This section describes a search among 11 crystals that contain germanium for a minimum direct gap of 2.03 eV, with a tolerance of 0.10 eV. Calculations are performed with PBE+D3 in GPAW, one candidate at a time. The geometries are those obtained from an earlier relaxation with PBE.

The following table gives the known mean atomic mass of every candidate.

| candidate | structure | mean atomic mass (u) |
|---|---|---|
| Si2GeSn3Se12 | P1 | 79.59 |
| SiGeSn2O8 | P2/m | 38.84 |
| Si2GeO6 | C222 | 24.98 |
| Si2GeSn3O12 | P1 | 37.61 |
| GeSnC14 | P-4m2 | 22.47 |
| SiGeS4 | P2_1 | 38.16 |
| Si3GeO8 | P2/m | 23.74 |
| Ge3N4 | P31c | 39.13 |
| SiGeO4 | P2_1 | 27.45 |
| GeSnSb4Te8 | P1 | 121.37 |
| Si2GeSn3S12 | P1 | 48.31 |

For crystals that contain germanium, it is known from earlier results that a higher mean atomic mass is mostly accompanied by a smaller minimum direct gap. This trend is used to select the next candidate.

The calculation of GeSnSb4Te8 is carried out first and gives 0.20 eV. This result is below the target, so a crystal with a lower mean atomic mass is taken next: Si2GeSn3Se12, whose mean atomic mass is 79.59 u. It gives 1.05 eV. A linear estimate from the last two results places the target near a mean atomic mass of 31.42 u. The closest remaining candidate is SiGeO4, at 27.45 u, which yields 4.33 eV. A higher mean atomic mass is sought in the next candidate because the last result lies above the target. This leads to Si2GeSn3S12, with 48.31 u, which gives 1.56 eV. From the last two results, a linear estimate points to a mean atomic mass of roughly 44.77 u. Among those left, Ge3N4 is closest with 39.13 u. It returns 2.00 eV. With this result inside the tolerance, the crystal is identified as the one sought, after five runs.